# Elastic constant C13 of crystals of space group P3m1: selection of a candidate

The aim is to find which of 9 crystals of space group P3m1 has an elastic constant C13 of 42.52 GPa, within 1.00 GPa. The elastic constant C13 is calculated for one candidate at a time with vdW-DF-C09 in SIESTA 5.4.2. The table below lists the mean nearest-neighbour distance of each candidate, taken from earlier calculations.

```
candidate   mean nearest-neighbour distance (Å)
Ga2InSbAs2                                 2.57
Ge3Te2Se                                   2.82
Zn2TeSe                                    2.49
Ge3C                                       2.15
BaCd2TeC                                   2.60
InBN2                                      1.72
MgSnN2                                     2.07
Zn2SeS                                     2.35
GaBP2                                      2.10
```

Among crystals of space group P3m1, a larger mean nearest-neighbour distance has mostly gone together with a lower elastic constant C13 in earlier results, and the choice was made accordingly.

The first calculation is for Ge3Te2Se and gives 35.06 GPa.

The value is below the target, and BaCd2TeC, with a smaller mean nearest-neighbour distance of 2.60 Å, is tried next. It gives 38.32 GPa.

A straight line through the last two results puts the target at a mean nearest-neighbour distance of about 2.32 Å. Of the crystals left, Zn2SeS comes nearest, at 2.35 Å, and gives 53.07 GPa.

A straight line through the last two results puts the target at a mean nearest-neighbour distance of about 2.53 Å. Of the candidates left, Zn2TeSe comes nearest, with 2.49 Å, and it gives 42.82 GPa.

The result matches the target of 42.52 GPa, so this is the crystal sought. The search took four runs.